## Which of the crystals of space group Fm-3m that contain fluorine has the wanted elastic constant C44

The task is to find which of 8 crystals of space group Fm-3m that contain fluorine has an elastic constant C44 of 8.72 GPa, to within 0.20 GPa. We work through the candidates one by one. The calculations use r2SCAN in VASP 6.6.1. We already have the volume per atom for each candidate from earlier calculations. Here they are.

```
candidate,volume per atom (Å³)
Cs2PtF6,20.3
Cs2PdF6,20.1
HfVF6,16.6
Rb2KAsF6,18.7
ZrVF6,16.9
Rb2KAlF6,16.2
Rb2KScF6,18.4
Cs2MnF6,19.7
```

For crystals of space group Fm-3m that contain fluorine, earlier results show that the volume per atom and the elastic constant C44 mostly move in opposite ways. So a larger volume per atom points to a lower elastic constant C44. I chose candidates with this in mind. The search begins with Rb2KAlF6. Its elastic constant C44 is 14.96 GPa. That value is too high. We move to a larger volume per atom and take Cs2MnF6, whose volume per atom is 19.7 Å³. The result is 8.58 GPa. That matches the target of 8.72 GPa within the tolerance. The search ends with this crystal.